Target: a volume per atom of 23.37 Å³ (tolerance 0.02 Å³) for Zr3Se2S4 (P-1), adjusted through the biaxial strain in the (001) plane. Method: CHGNet 0.3.0+D3(BJ), the chgnet package. Within this data set, the setting takes the values -0.5, 0, +0.5 and +1 % only.

At 0 %, the first calculation yields 23.26 Å³. Because stretching a crystal usually gives it more volume and the present value is too low, setting +0.5 % was taken next. It gave 23.38 Å³. The result agrees with the target of 23.37 Å³ within the tolerance, so no further runs were made. Exactly 23.37 Å³ is expected at about +0.458 %, as interpolated between the runs.